I am looking for the pressure at which the volume per atom of Ni5AuSn6 (R-3) comes to 16.5 Å³ (within 0.1 Å³), using r2SCAN in the unnamed code. Runs are possible only at 0, 4, 8 and 12 GPa, so the answer has to come from these settings.

My first calculation was at 0 GPa. The result is 17.9 Å³. The value so far was too high. Since pressure lowers the volume per atom, I moved to 4 GPa, on the side this points to, and obtained 17.3 Å³. A straight line through the last two runs reaches the target at about 9.3 GPa. The nearest available setting is 8 GPa, which gives 16.9 Å³. The linear estimate from the last two runs is about 12.0 GPa. At 12 GPa, the nearest setting I can use, the result is 16.5 Å³. With that, the target of 16.5 Å³ is met within the tolerance, after four runs in total.